Among crystals that contain sulfur, one with the right volume per atom

One by one, 13 crystals that contain sulfur can be calculated with LDA in SIESTA 5.4.2. The question is which of them has a volume per atom of 27.619 Å³, within 0.500 Å³.

The mean atomic masses of all candidates are known from the start:

| candidate | mean atomic mass (u) |
|---|---|
| BaSO4 (Cmcm) | 38.9 |
| NaLiS2 (P6_3/mmc) | 23.5 |
| W2TeS3 (Imm2) | 98.6 |
| Hg2TeS (P3m1) | 140.2 |
| TaCuS3 (Amm2) | 68.1 |
| W2TeS3 (C2/m) | 98.6 |
| Ca2MgS3 (P-3m1) | 33.4 |
| Nb3WTeSe4S3 (Cm) | 83.5 |
| Sb4Te2Se3S (Pm) | 101.1 |
| NbS2 (P6_3mc) | 52.3 |
| In3Se2S (Cm) | 89.1 |
| Mg5CdSe4S2 (Cm) | 51.2 |
| TaVH2S6 (R3) | 42.6 |

Earlier results for crystals that contain sulfur show that those with a higher mean atomic mass mostly have a larger volume per atom. This guides the choice of the next candidate.

1. We begin with Ca2MgS3. Its volume per atom comes out as 20.064 Å³.
2. The result is too low. Aiming higher, we pick a candidate with a higher mean atomic mass, namely In3Se2S with 89.1 u, and obtain 27.242 Å³.

That is close enough to the target to end the search, after two runs, with this crystal.